Among 11 crystals that contain lead, a crystal with a volume per atom of 26.6 Å³ (tolerance 0.8 Å³) is sought. Candidates are calculated one after the other with PBE using VASP. Each candidate is listed with its mean atomic mass, which is known beforehand.

| candidate | structure | mean atomic mass (u) |
|---|---|---|
| ZrTi2PbS6 | P4/mmm | 58.65 |
| NbSnPb2Se6 | P4/mmm | 109.98 |
| BaNi2SiPb | I4mm | 98.00 |
| SrPbS2O8 | Pmc2_1 | 40.58 |
| CdPtPb | P-42m | 171.56 |
| SrZr2PbO6 | Cm | 57.33 |
| GePb8C | Imm2 | 174.22 |
| ZrNbPb2O6 | R3m | 69.45 |
| PbSb2Te4 | I-4m2 | 137.30 |
| BaPbO3 | cubic perovskite | 78.51 |
| SiGe2PbSe5 | Cm | 86.16 |

The choice is guided by earlier results for crystals that contain lead, in which the volume per atom is mostly larger where the mean atomic mass is higher.

The first candidate is NbSnPb2Se6, and its volume per atom comes out as 28.8 Å³. The value exceeds the target. Next, SiGe2PbSe5 is chosen for its lower mean atomic mass (86.16 u), and 26.3 Å³ is obtained. The search is ended here, since this crystal is the one sought. It was found after two runs.